For HgO (Pnma), the strain along [100] under uniaxial stress is sought at which the uniaxial stress comes to 1.32 GPa, within 0.10 GPa. Each run is a calculation with r2SCAN+rVV10 in VASP. The set of settings at which calculations were possible is limited to -1.5, -0.75, +0.75 and +1.5 %.

The first calculation, at -0.75 %, gives -0.67 GPa. The value obtained so far is too low. Since more stretching needs more tensile stress, the next run uses +1.5 %, which gives 1.33 GPa. With this result inside the tolerance, the search is complete after two runs. Interpolating between the calculated points, a value of exactly 1.32 GPa would correspond to roughly +1.489 %.